This search seeks the strain along [001] under uniaxial stress for which the density of ZrWC2 (Pmm2) equals 10.514 g/cm³ within 0.009 g/cm³. All runs are PBE calculations in VASP. Only the settings -3, -2, -1 and 0 % are available for calculation.

A first calculation at -3 % gives 10.571 g/cm³. The search has so far given a value that is too high. We used the fact that stretching a crystal usually lowers its density to choose the next setting. That setting is -1 %. The result is 10.455 g/cm³. Drawing a straight line through the last two runs gives about -2.0 %. At -2 %, the nearest available setting, the result is 10.514 g/cm³. At -2 %, the result of 10.514 g/cm³ meets the target. This required three runs.